### Finding the pressure that gives Rh (fcc) a wanted Grüneisen parameter

For Rh (fcc), we search for the pressure that yields a Grüneisen parameter of 2.23, allowing a deviation of 0.01. Each trial is a calculation with PBEsol in VASP. The calculations, however, can only be carried out at 0, 5, 10, 15 and 20 GPa, and at no other settings.

Starting at 10 GPa, we obtain 2.18.
So far the value is below the target. To learn which way to go, we make a second run at 5 GPa, and it returns 2.23.
The result is close enough to the target value of 2.23 to fall within the tolerance, and the search is complete after two runs.